Wanted is the biaxial strain in the (010) plane at which the volume per atom of Mg2In2HgPb (Pm) comes to 23.74 Å³, give or take 0.03 Å³. The answer comes from calculations with PBEsol in VASP. Runs are possible only at -3, -2, -1 and 0 %.

The first run is at 0 % and gives 24.01 Å³. So far the value is too high. It is known that stretching a crystal usually gives it more volume. This points to −1 % as the next setting. The result is 23.74 Å³. This is within the tolerance of the target. The search ends with two runs in total.